# Determination of the biaxial strain in the (001) plane that yields a target volume per atom in KLaRu2O6 (I-42m)

This study seeks the biaxial strain in the (001) plane that brings the volume per atom of KLaRu2O6 (I-42m) to 12.409 Å³, within 0.020 Å³, by means of MACE-MPA-0 calculations with MACE. Calculations could be carried out only at -1.5, -0.75, 0, +0.75 and +1.5 %.

We begin at 0 %, which gives 12.484 Å³. The value obtained so far is too high. Since stretching a crystal usually gives it more volume, the next run used -0.75 %, which gave 12.406 Å³. This falls within the tolerance, and the search is accordingly concluded.